The task was to find the biaxial strain in the (110) plane at which the density of LiAg (CsCl type) reached 6.417 g/cm³, within 0.010 g/cm³. This was answered with calculations using PBEsol in SIESTA. Runs could be carried out only at -1, 0, +1 and +2 %.

The first run, at 0 %, gave 6.341 g/cm³. Because stretching a crystal usually lowers its density, a value that was too low pointed towards -1 %. The run at -1 % gave 6.417 g/cm³. With this result inside the tolerance, the search was complete after two runs.